### Finding a crystal with a given maximum zone-centre phonon frequency without LO shift among crystals of space group I-4m2

There are 16 crystals of space group I-4m2 to choose from. We want a maximum zone-centre phonon frequency without LO shift of 172 cm⁻¹, with a tolerance of 30 cm⁻¹. SevenNet 0.13.0 computes one candidate at a time with SevenNet-l3i5.

From earlier calculations we have the following volumes per atom.

\begin{tabular}{lr}
\hline
candidate & volume per atom (Å³) \\
\hline
ZrSi2Ge3 & 23.487 \\
NdFeCoGe2 & 16.766 \\
ScTaO4 & 13.541 \\
YNbO4 & 15.257 \\
ScVSi2O8 & 10.335 \\
Zn5Te4Se & 28.324 \\
GeBi2S4 & 25.131 \\
GeSb2Te2Se2 & 28.730 \\
ScTaSi2O8 & 10.649 \\
Si3GeSn2 & 25.848 \\
AlCuPt2 & 14.412 \\
Zr2HfNbN4 & 11.793 \\
VInSi2O8 & 10.501 \\
InGeSbS4 & 23.076 \\
Hf2SiSnO8 & 12.192 \\
BeCd2Se2S & 24.203 \\
\hline
\end{tabular}

Among crystals of space group I-4m2, a larger volume per atom mostly goes with a lower maximum zone-centre phonon frequency without LO shift. Earlier results show this. We use it to pick the next candidate.

We start with ScVSi2O8. The result is 970 cm⁻¹. This is too high. So a crystal with a larger volume per atom comes next. That is Zn5Te4Se, with a volume per atom of 28.324 Å³. It gives 191 cm⁻¹. The result meets 172 cm⁻¹. So this crystal is the answer.